# Search among crystals with the rock-salt structure for a target elastic constant C11

Starting from 10 crystals with the rock-salt structure, candidates were calculated one by one with PET-OMAD-S in UPET to find one with an elastic constant C11 of 137 GPa, within 20 GPa.

Before the search, the mean nearest-neighbour distance of each candidate was already known from earlier calculations:

```
candidate  mean nearest-neighbour distance (Å)
SrO                                      2.562
GeTe                                     2.949
GaAs                                     2.653
LiCl                                     2.532
TlBr                                     3.278
TlCl                                     3.165
BaO                                      2.755
ScS                                      2.572
VN                                       2.035
TaN                                      2.187
```

For crystals with the rock-salt structure, earlier results indicated that the elastic constant C11 is mostly lower where the mean nearest-neighbour distance is larger. This was used to pick candidates. The first calculation, for ScS, gave an elastic constant C11 of 268 GPa. The value exceeded the target, so the search moved to a larger mean nearest-neighbour distance, taking BaO (2.755 Å). It gave 133 GPa. This crystal satisfied the target within the tolerance, and no further candidates were checked.